The aim was to find the biaxial strain in the (110) plane at which the volume per atom of TiCu (P4/nmm) reached 13.936 Å³, within 0.040 Å³. Calculations with SevenNet-l3i5 in SevenNet were used. Runs were possible only at -3, -1.5, 0, +1.5 and +3 %.

At 0 %, the first run gave 14.383 Å³. It is known that stretching a crystal usually gives it more volume. Because the current value was too high, -1.5 % was chosen next. It gave 14.167 Å³.

The last two results, joined by a straight line, pointed to about -3.1 %. The nearest setting was -3 %, which gave 13.934 Å³. The result fell inside the tolerance, so no further runs were made. The search took three runs.